## Matching a wanted volume per atom within crystals that contain beryllium

Which of 12 crystals that contain beryllium has a volume per atom of 9.00 Å³, within 0.80 Å³? I worked through them one at a time with MACE-MPA-0 calculations in MACE. The table below gives the known mean atomic mass of each candidate.

| candidate | structure | mean atomic mass (u) |
|---|---|---|
| Zn3BeTe4 | Cc | 89.4 |
| ZnBeTeSe | R3m | 70.2 |
| BeSnPb2Te4 | P2/m | 131.6 |
| ZnBeTe2 | R3m | 82.4 |
| BeSe | wurtzite | 44.0 |
| Be4TeO7 | F-43m | 23.0 |
| Be2PbS3 | P-3m1 | 53.6 |
| TaVBe2Ga2 | P-6m2 | 64.9 |
| Zn2BeS3 | P3m1 | 39.3 |
| MnBeN2 | P6_3/mmc | 23.0 |
| BeNi | CsCl type | 33.9 |
| TiBe | CsCl type | 28.4 |

Among crystals that contain beryllium, a higher mean atomic mass has mostly gone with a larger volume per atom in earlier results. I relied on that when picking candidates.

I started with Be2PbS3, which gives 16.40 Å³. This is too high, so a crystal with a lower mean atomic mass is next: Be4TeO7, with 23.0 u. It gives 9.37 Å³. That matches 9.00 Å³, so this is the crystal I was after, found in two runs.